## Linear thermal expansion coefficient at 300 K of crystals of the Cu3Au type: search for a target value

Which of 9 crystals of the Cu3Au type has a linear thermal expansion coefficient at 300 K of 6 ×10⁻⁶/K, within 1 ×10⁻⁶/K? Candidates were calculated one at a time with PBEsol in VASP. For each candidate the bulk modulus was known from earlier calculations, as listed in the following table.

```
candidate,bulk modulus (GPa)
Pt3Pb,205
CaAg3,67
LuAl3,86
ZrHg3,103
CuIr3,321
AgRh3,236
VIr3,357
HfIr3,311
Li3Ag,28
```

The choice was guided by earlier results for crystals of the Cu3Au type, in which a higher bulk modulus mostly went with a smaller linear thermal expansion coefficient at 300 K.

The calculation for AgRh3, taken first, gave 10 ×10⁻⁶/K. Too high, so the search moved to a higher bulk modulus, choosing HfIr3 at 311 GPa. It gave 6 ×10⁻⁶/K. This one fell within the tolerance and was taken as the result of the search for 6 ×10⁻⁶/K.